This memo describes a search among 9 crystals of space group I4_1md for a crystal whose band gap is 2.371 eV, within 0.090 eV. Each candidate is calculated in turn with LDA (VWN) in FLEUR MaX-R8.1. The calculations were performed on crystal structures previously relaxed with r2SCAN. Each candidate's mean atomic mass is already available and is shown in the table below.

| candidate | mean atomic mass (u) |
|---|---|
| TaN | 97.5 |
| TaAs | 127.9 |
| NbS | 62.5 |
| NbAs | 83.9 |
| WAs | 129.4 |
| HfTiO4 | 48.4 |
| TiSnO4 | 38.4 |
| ZrTiO4 | 33.8 |
| NbN | 53.5 |

In earlier results for crystals of space group I4_1md, the mean atomic mass and the band gap mostly move in opposite directions, so that a higher mean atomic mass tends to mean a smaller band gap. The candidates are picked with this in mind.

We start with NbN, which gives 0.257 eV.

The result is below the target. We therefore move to a crystal with a lower mean atomic mass, namely ZrTiO4 (33.8 u), which gives 2.282 eV.

This is the crystal the search was looking for.